For Zr4GeO10 (I4/mmm), where does the mean nearest-neighbour distance hit 2.142 Å, to within 0.002 Å, as we vary the pressure? We find out with rigid-ion Morse in LAMMPS. Keep in mind, though, that runs are possible at 0, 4, 8, 12 and 16 GPa and nowhere in between.

We start at 0 GPa, which gives 2.177 Å. The value so far is too high, and since pressure usually brings the atoms closer together, the next setting to try is 8 GPa, which gives 2.158 Å.

The linear estimate from the last two runs is about 14.7 GPa. We take 16 GPa, as close as we can get, which gives 2.142 Å. So we have hit the target of 2.142 Å within the tolerance, and it took three runs in total.